At which thickness of a film with (110) faces does the minimum direct gap of CdGeAs2 (I-42d) come to 0.800 eV? The tolerance is 0.020 eV. Runs are done with r2SCAN in VASP. The available settings are 4.2, 8.4, 12.6 and 16.8 Å. No others can be run.

Starting point: 8.4 Å. Result: 1.018 eV. This is too high. One run does not show which way to go, so a second run is made at 12.6 Å. It gives 0.981 eV. Not far enough yet. Going on to 16.8 Å gives 0.813 eV. Target met: 16.8 Å gives 0.813 eV. Runs made: three runs.

Each run from the steps above is listed here. The order is the order of the runs.

```json
[
  {"thickness (Å)": 8.4, "minimum direct gap (eV)": 1.018},
  {"thickness (Å)": 12.6, "minimum direct gap (eV)": 0.981},
  {"thickness (Å)": 16.8, "minimum direct gap (eV)": 0.813}
]
```